The question is which of 12 crystals of space group Cmcm that contain palladium has a formation energy of −0.8292 eV/atom, within 0.0300 eV/atom. The formation energy is calculated with PET-OMat-S in UPET, one candidate at a time.

The mean nearest-neighbour distance for each candidate, from earlier calculations:

| candidate | mean nearest-neighbour distance (Å) |
|---|---|
| K2PdAs2 | 2.847 |
| Cs2PdAs2 | 2.927 |
| AgPdSi2 | 2.531 |
| Au2Pd | 2.856 |
| LaPd | 3.066 |
| Na2PdAs2 | 2.731 |
| NaPdSi2 | 2.573 |
| Fe2CoPd | 2.476 |
| HgPdSi2 | 2.571 |
| LiPdSi2 | 2.514 |
| ScZnPd | 2.713 |
| FePd6Pt | 2.734 |

Earlier results for crystals of space group Cmcm that contain palladium point to a rule that holds for most of them: a larger mean nearest-neighbour distance goes with a lower formation energy. The candidates were picked on that basis.

1. The first candidate is K2PdAs2, with a formation energy of −0.4925 eV/atom.
2. The result is above the target, so I took LaPd, with a larger mean nearest-neighbour distance of 3.066 Å. It gives −0.8237 eV/atom.

This is the crystal I was looking for, so the search ends here.